Searching crystals that contain cadmium for a target band gap

Among 15 crystals that contain cadmium, we look for one with a band gap of 0.6 eV within 0.1 eV, calculating the band gap with PW91 in VASP 6.6.1 for one candidate at a time. The calculations start from crystal structures relaxed with PBEsol. The mean atomic mass of each candidate is already known and appears in the following table.

```
candidate          mean atomic mass (u)
Mg2Cd3Te5 (Imm2)                    102
ZnCd3Se4 (P3m1)                      90
Cd5Te4S (R3m)                       110
Zn5CdTe5O (P3m1)                     91
CdPtF6 (R-3)                         53
CdHg4S5 (I-4m2)                     108
ZnCdSe2 (P3m1)                       84
MnCdSeS (R3m)                        70
CaCd2BiAs (P3m1)                    110
HfCdO3 (C2/m)                        68
CdPb2SeS2 (P-3m1)                   112
CrCdSeS (R3m)                        69
HfCd2SnO6 (Cm)                       62
Cd4SiS6 (Cc)                         61
Ti2ZnCdO6 (R3)                       37
```

The choice follows a trend from earlier results for crystals that contain cadmium: where the mean atomic mass is higher, the band gap is mostly smaller.

1. We calculate HfCd2SnO6 first and obtain 1.6 eV.
2. We continue with ZnCdSe2, whose mean atomic mass is higher at 84 u, because the last result is too high. This yields 0.8 eV.
3. The last two results, joined by a straight line, point to a mean atomic mass of about 90 u. Among the candidates left, ZnCd3Se4 with 90 u is nearest, and its result is 0.7 eV.

With this value within the tolerance, the search has found its crystal after three runs.